The target was a band gap of 0.9 eV, within 0.1 eV, among 13 sheets that contain zirconium. Calculations used PBE+D3(BJ) in VASP, one candidate at a time.

Earlier calculations had already given the mean nearest-neighbour distance for every candidate. These values are shown in the table.

```
candidate                       form  mean nearest-neighbour distance (Å)
Zr2Hf2Se3S5                 2 layers                                 2.57
ZrTiTe4                     3 layers                                 2.80
ZrS2           turned 180°, S over S                                 2.56
ZrSe3                   single layer                                 2.56
ZrHfTiSe6               single layer                                 2.61
ZrHfTeS3                    2 layers                                 2.59
ZrTeSe       turned 180°, Se over Se                                 2.75
LaZrBr2                 single layer                                 2.92
Zr2TiSe5S                   2 layers                                 2.57
ZrPI                    single layer                                 2.70
ZrHfI2N2                    2 layers                                 2.45
ZrHf4S10                    2 layers                                 2.54
ZrNCl                       3 layers                                 2.34
```

Earlier results for sheets that contain zirconium showed that those with a larger mean nearest-neighbour distance mostly had a smaller band gap. This trend guided the choice of candidates.

First, ZrTeSe was calculated. Its band gap came out as 0.0 eV. Below target, so the search moved to a smaller mean nearest-neighbour distance: ZrHf4S10 (2.54 Å) gave 1.1 eV. A straight line through the last two results put the target at a mean nearest-neighbour distance of about 2.58 Å. Of the remaining candidates, ZrHfTeS3 came nearest (2.59 Å) and gave 0.0 eV. The result lay below the target. The next candidate, ZrS2, had a smaller mean nearest-neighbour distance (2.56 Å) and gave 0.9 eV. This was the crystal sought, and the search for 0.9 eV ended after four runs.